This section looks for the share of Hf replaced by Zr that gives HfS2 (R-3m) a lattice parameter a of 3.6410 Å, within 0.0030 Å. All runs use r2SCAN+D3(BJ) in VASP. Calculations are available only at 0, 25, 50, 75 and 100 %.

The first run is at 100 %. It gives 3.6739 Å.

The first run used an extreme setting. Its value was too high. Only settings on one side remain. The next run uses 75 %. It gives 3.6611 Å.

The last two runs define a straight line. It meets the target at about 36 %. The next run is at 25 %, the nearest available setting, and gives 3.6357 Å.

The runs at 25 % and 75 % lie on either side of the target. A run at 50 % follows. Its result is 3.6487 Å.

The search ends without a match. The results for the adjacent settings 25 % and 50 % bracket the target of 3.6410 Å. Both miss the tolerance. The nearer result is 3.6357 Å, from 25 %. A straight line between them crosses the target at about 35 %.

The table below lists all runs described above, in the order in which they were made.

```
share replaced (%),a (Å)
100,3.6739
75,3.6611
25,3.6357
50,3.6487
```